Matching a set volume per atom among crystals of space group P3m1

Target: a volume per atom of 11.201 Å³, within 0.700 Å³, among 10 crystals of space group P3m1. Candidates are run one by one with SevenNet-l3i5 in SevenNet. Known mean atomic masses of the candidates:

| candidate | mean atomic mass (u) |
|---|---|
| ZnSe | 72 |
| Ga3AlAs4 | 67 |
| FeCoCu | 59 |
| Si7Sn9 | 79 |
| Mg3Cd3SeS5 | 54 |
| MnZnTeO | 66 |
| Ge5Sn3 | 90 |
| GaBAsN | 42 |
| B3As2N | 33 |
| YAgSO | 61 |

Earlier results show a pattern for crystals of space group P3m1. Those with a higher mean atomic mass mostly also have a larger volume per atom, which guides the next pick. First: Mg3Cd3SeS5, with a volume per atom of 25.294 Å³. The result exceeds the target, so the search moves to a lower mean atomic mass: B3As2N (33 u) yields 11.100 Å³. This is the crystal that was sought, and the search ends.